Target for Ta2O5 (Pmmn): lattice parameter c of 3.852 Å, tolerance 0.001 Å. The setting varied is share of Ta replaced by V. Calculations use HISS+SOC in the unnamed code. Runs are possible only at 0, 6.25, 12.5 and 25 %.

The first calculation, at 0 %, returns 3.837 Å. Run one sat at the edge of the available settings and came out too low. With one side left to search, 6.25 % is next. Result: 3.844 Å. A straight line through the last two runs reaches the target near 13.4 %. Nearest available setting 12.5 % gives 3.852 Å. This result is close enough to 3.852 Å, and the search ends.